The goal is a crystal with an effective hole mass of 0.171 mₑ, within 0.020 mₑ, from among 11 crystals that contain arsenic. Each candidate is computed separately using WC in GPAW 26.7.0. Earlier calculations provide the following band gap for the candidates.

| candidate | band gap (eV) |
|---|---|
| ZrCoAs (half-Heusler) | 1.23 |
| Mg3AsP (Pmm2) | 1.17 |
| Al3AsP2 (P3m1) | 1.22 |
| Ga5As4P (I-4) | 0.58 |
| Ga3As2P (P3m1) | 0.66 |
| Mg3AsP (P3m1) | 1.04 |
| KSnAs (P6_3mc) | 0.40 |
| Ga2In2AsP3 (Amm2) | 0.52 |
| Al3AsP2 (I-4m2) | 1.36 |
| AlGaIn2AsP3 (Amm2) | 0.70 |
| Al3SbAs2 (P3m1) | 0.69 |

Previous results for crystals that contain arsenic relate the two properties. Those with a larger band gap mostly have a larger effective hole mass, and this directs the choice. The first candidate is Mg3AsP (Pmm2). Its effective hole mass comes out as 0.552 mₑ. To bring the value down, a candidate with a smaller band gap is taken: AlGaIn2AsP3, at 0.70 eV. The result is 0.164 mₑ. This crystal fulfils the condition. The search ends after two runs.